# Screening films with (11-20) faces that contain arsenic for a target ionisation energy

Which of these 9 films with (11-20) faces that contain arsenic has an ionisation energy of 5.102 eV, within 0.010 eV? I calculated the ionisation energy one candidate at a time with PBEsol in the unnamed plane-wave code.

We already have the mean nearest-neighbour distance for all candidates from earlier calculations:

```
candidate           crystal structure    film  mean nearest-neighbour distance (Å)
In5As3P2(11-20)                   R3m   8.5 Å                               2.5635
AlGa2SbAs2(11-20)                P3m1   8.2 Å                               2.4712
Ga3AlAs4(11-20)                   R3m   6.0 Å                               2.4423
BaMg2As2(11-20)                 P-3m1   8.9 Å                               2.7429
In3AsP2(11-20)                   P3m1  10.5 Å                               2.5447
Al2GaIn2As5(11-20)                R3m   8.3 Å                               2.4910
AlInSbAs(11-20)                  P3m1  10.8 Å                               2.5405
In2AsN(11-20)                    P3m1   3.9 Å                               2.1826
Al4GaAsP4(11-20)                  R3m   5.8 Å                               2.3510
```

Earlier results for films with (11-20) faces that contain arsenic show that those with a larger mean nearest-neighbour distance mostly have a lower ionisation energy. That guides which candidate to try. The first run is for BaMg2As2(11-20): 4.093 eV. Too low. Going to a smaller mean nearest-neighbour distance, I picked Al4GaAsP4(11-20) (2.3510 Å), which gives 5.535 eV. The last two results, joined by a straight line, point to a mean nearest-neighbour distance of about 2.4687 Å. Among the candidates left, AlGa2SbAs2(11-20) is nearest, with 2.4712 Å, and gives 4.914 eV. A straight line through the last two results puts the target at a mean nearest-neighbour distance of about 2.4348 Å. Among the remaining candidates, Ga3AlAs4(11-20) comes nearest, at 2.4423 Å. It gives 5.104 eV. That matches the target of 5.102 eV, and the search is done after four runs.